Setting the density of states near the Fermi level of HfNi4As2 (P4_2/mnm) through the choice of thickness of a film with (001) faces

At which thickness of a film with (001) faces does the density of states near the Fermi level of HfNi4As2 (P4_2/mnm) come to 0.785 states/eV per atom, within 0.006 states/eV per atom? This is determined with r2SCAN+rVV10 in the unnamed code. The structures had been relaxed with PBE before these calculations. Calculations are available only at 3.8, 5.6, 7.5 and 9.4 Å.

The calculation at 3.8 Å comes first and gives 0.956 states/eV per atom. The first run, at the limit of the available settings, gave too high a value. Only the settings on one side are left, and 7.5 Å is tried next: 0.786 states/eV per atom. The target of 0.785 states/eV per atom is thus met within tolerance, after two runs.